Which share of Si replaced by Hf gives SiO2 (P4_2/mnm) a lattice parameter a of 4.1965 Å, to within 0.0300 Å? r2SCAN runs in VASP settle this. Runs are possible only at the following settings: 0, 25, 50, 75 and 100 %.

At 50 % the first run gives 4.5128 Å. The value is above the target, but one run cannot show the direction. At 0 % the result is 4.1834 Å. The target 4.1965 Å is met within the tolerance, and the search ends.